Finding the strain along [11-20] under uniaxial stress at which Se (P3_121) has the desired density

For Se (P3_121), the strain along [11-20] under uniaxial stress is sought at which the density equals 4.825 g/cm³ to within 0.004 g/cm³. The calculations use r2SCAN+D3(BJ) in VASP. Runs may be made at 0, +1.5, +3 and +4.5 %. No other settings are possible.

A first run is made at 0 %. It gives 4.853 g/cm³. The value obtained is too high. Physically, stretching a crystal usually lowers its density. The search accordingly proceeds to +3 %, with a result of 4.797 g/cm³. A straight line through the last two runs reaches the target at about +1.5 %. The nearest setting available is +1.5 %, which gives 4.825 g/cm³. This value meets the tolerance, and no further runs are needed.